## Finding the biaxial strain in the (0001) plane that gives InAlN2 (P3m1) a target density

Here I determine, with revPBE calculations in SIESTA, the biaxial strain in the (0001) plane at which InAlN2 (P3m1) has a density of 5.211 g/cm³ within 0.008 g/cm³. My calculations cover -1, -0.5, 0, +0.5 and +1 % and nothing else.

I start at −1 %, which gives 5.268 g/cm³. So far the result is too high, and stretching a crystal usually lowers its density. I therefore tried 0 % next and got 5.189 g/cm³.

A linear estimate from the last two runs puts the target near −0.28 %, so I run at −0.5 %, the closest available setting. It gives 5.229 g/cm³. No setting meets the tolerance. The target of 5.211 g/cm³ lies between the results for −0.5 % and 0 %, which are neighbours, but neither is close enough. The closest is −0.5 % with 5.229 g/cm³, and a straight line between the two results reaches the target at about −0.28 %.